Goal: find which of 11 crystals of space group R3m has a formation energy of -0.46 eV/atom, within 0.02 eV/atom. Candidates are calculated one at a time with PBEsol+D3(BJ) in VASP. Known mean nearest-neighbour distance of the candidates, from earlier calculations:

```
candidate  mean nearest-neighbour distance (Å)
In2TeSe                                  2.716
NaHS                                     1.742
Al2TeSe                                  2.532
BiSbTe2Se                                2.986
AlCuSe2                                  2.340
ZnCdAsBr                                 2.472
In2SeS                                   2.565
LiAlSe2                                  2.340
AlAgSe2                                  2.395
In2AsP                                   2.546
ZnCdAsCl                                 2.451
```

For crystals of space group R3m, earlier results link a larger mean nearest-neighbour distance mostly to a higher formation energy. The next candidate is chosen accordingly.

The first candidate is NaHS, with a formation energy of -0.79 eV/atom. Too low. We move to a larger mean nearest-neighbour distance and take AlCuSe2 (2.340 Å), which gives -0.45 eV/atom. This crystal fits the target within tolerance, so the search stops here.